Search among crystals of space group I-42d for a target mean nearest-neighbour distance

Among 15 crystals of space group I-42d, a crystal with a mean nearest-neighbour distance of 2.355 Å, within 0.040 Å, is sought. Each mean nearest-neighbour distance comes from a MACE-MPA-0 calculation in MACE 0.3.16, done one candidate after another.

Known values of mean atomic mass for all candidates are as follows.

| candidate | mean atomic mass (u) |
|---|---|
| Ge3Sn | 84.15 |
| RbPH2O4 | 22.81 |
| MgSiAs2 | 50.56 |
| LiInSe2 | 69.93 |
| GeSn3 | 107.19 |
| GeS2 | 45.58 |
| ScCuS2 | 43.16 |
| CaBeO2 | 20.27 |
| GaInAs2 | 83.60 |
| GaAgSe2 | 83.88 |
| AlAgSe2 | 73.20 |
| GaAgTe2 | 108.20 |
| InAgSe2 | 95.16 |
| GeSe2 | 76.86 |
| LiAlSe2 | 47.97 |

The choice is guided by earlier results for crystals of space group I-42d: those with a higher mean atomic mass mostly have a larger mean nearest-neighbour distance.

Starting with Ge3Sn, the mean nearest-neighbour distance comes out as 2.735 Å.

MgSiAs2 follows, as its mean atomic mass of 50.56 u is lower and the last result was too high. The result is 2.448 Å.

The last two results, joined by a straight line, suggest a mean atomic mass near 39.68 u. Next is ScCuS2 (43.16 u), the closest remaining, with 2.382 Å.

The search is complete, since this crystal's result is within the tolerance.